The question is at which pressure the minimum direct gap of SrSnO3 (cubic perovskite) reaches 4.756 eV, within 0.060 eV. We answer it with PBEsol0 calculations in PySCF. We used structures already relaxed with r2SCAN and did not relax them again. The available runs are at 0, 4, 8 and 16 GPa only.

Run one, at 0 GPa: 4.111 eV.
The first run used a setting at the end of the range. Its result was too low. Only settings on one side remain. The next run uses 8 GPa. It gives 4.741 eV.
This is close enough to 4.756 eV, within the tolerance. The search ends after two runs.